# Among crystals that contain tin: a crystal with a specified minimum direct gap

Among 12 crystals that contain tin, the task is to find a crystal whose minimum direct gap is 0.427 eV to within 0.100 eV. The minimum direct gap is calculated with LDA, in VASP, candidate by candidate. The crystal structures had been relaxed beforehand with PBE.

Each candidate's mean atomic mass is known in advance:

```
candidate           mean atomic mass (u)
Si2GeSn3N8 (Pm)                    42.64
HfTi2SnO8 (P2)                     43.41
K2SnPbCl6 (P4/mmm)                 61.68
LiSn2BiO6 (P4/mmm)                 54.93
ZrHfSn2O8 (Cmm2)                   52.93
Sn2SeS (Pmn2_1)                    87.11
Mg2SiSnN4 (I-4)                    31.43
Ba2TiSnO6 (Fm-3m)                  53.72
Ge3Sn2Te5 (C2/m)                  109.33
SnPbTeS (R3m)                     121.39
SiSn3O8 (Immm)                     42.68
Ge2SnTe3 (Cm)                     107.80
```

Among crystals that contain tin, a higher mean atomic mass has mostly gone with a smaller minimum direct gap in earlier results. The choice follows this.

The search starts with Ge3Sn2Te5, which gives 0.173 eV. Below target. Next is Ge2SnTe3, whose mean atomic mass is lower, at 107.80 u. It returns 0.486 eV. The result for Ge2SnTe3, 0.486 eV, meets the target of 0.427 eV.